In this exercise we search among 8 crystals that contain nitrogen for one whose maximum zone-centre phonon frequency without LO shift is 611 cm⁻¹ within 30 cm⁻¹. Each candidate is calculated in turn with PET-OMAD-S+D3(BJ) in UPET 0.3.1.

The mean atomic mass is already known for every candidate and is listed in the table below.

\begin{tabular}{lr}
\hline
candidate & mean atomic mass (u) \\
\hline
Sc3Ga2N5 (C2/m) & 34.4 \\
ScAl3B4N8 (Pm) & 17.6 \\
AlAgSi2N4 (I-4) & 30.9 \\
Sc5GaIn2N8 (Cm) & 39.8 \\
ScInN2 (P4/mmm) & 46.9 \\
InN (zinc blende) & 64.4 \\
YSc2InN4 (Cmmm) & 43.7 \\
GaB4As2N3 (Cm) & 30.5 \\
\hline
\end{tabular}

Earlier results for crystals that contain nitrogen show that mean atomic mass and maximum zone-centre phonon frequency without LO shift mostly move in opposite directions, so that a higher mean atomic mass tends to go with a smaller value of maximum zone-centre phonon frequency without LO shift. We use this to guide the choice among the candidates. The first candidate is InN, and its maximum zone-centre phonon frequency without LO shift comes out as 469 cm⁻¹. We are below the target and therefore move to a lower mean atomic mass. For ScInN2 (P4/mmm), at 46.9 u, we find 536 cm⁻¹. If the last two results are joined by a straight line, the target falls at a mean atomic mass of about 27.3 u. The remaining candidate closest to this is GaB4As2N3, with 30.5 u, and we find 1306 cm⁻¹. The straight line through the two latest results meets the target at a mean atomic mass of about 45.3 u. Among the remaining crystals YSc2InN4, with 43.7 u, is closest, and its result is 642 cm⁻¹. We now check whether any candidate remains worth computing. The results collected so far, interpreted through the rule that guided the search, indicate that the wanted crystal has a mean atomic mass between 43.7 u and 46.9 u. Among the untried candidates there is none with a mean atomic mass in that range, so the search for 611 cm⁻¹ ends here after four runs. The closest value we reached was 642 cm⁻¹, belonging to YSc2InN4.